The density across crystals that contain calcium and the search for a match

Our target is a density of 2.96 g/cm³, within 0.04 g/cm³, among 11 crystals that contain calcium. Candidates are calculated one at a time with PET-OMAD-S in UPET 0.3.1. The mean atomic mass is already known for every candidate and is listed below.

```
candidate,mean atomic mass (u)
CaHg (CsCl type),120
CaN2 (I4/mmm),23
CaLi3GaTe4 (P-43m),71
CaGaSiH (P3m1),35
CaMg2SbAs (P3m1),57
SrCaMg4Sb4 (C2/m),71
Ca6AlAu (C2/m),58
Cs2Ca2BrCl5 (Cmmm),60
CaMgTe2 (P3m1),80
CaF2 (Pmc2_1),26
SrCa3S4 (Pm-3m),42
```

Among crystals that contain calcium, a higher mean atomic mass has mostly gone together with a higher density in earlier results. This trend guides which candidate we try next.

Calculating Cs2Ca2BrCl5 first, we find a density of 3.18 g/cm³. The value lies above the target, so we move to CaMg2SbAs, whose lower mean atomic mass of 57 u should help. It gives 3.75 g/cm³. The result for CaMg2SbAs moved away from the target, against the rule of thumb, so the mean atomic mass is not all that matters here. We continue the search. Since the value is too high, the next candidate should have a lower mean atomic mass. We chose SrCa3S4, with 42 u, and found 2.97 g/cm³. This is within the tolerance of the target value, so this crystal is the one we were looking for, found after three runs.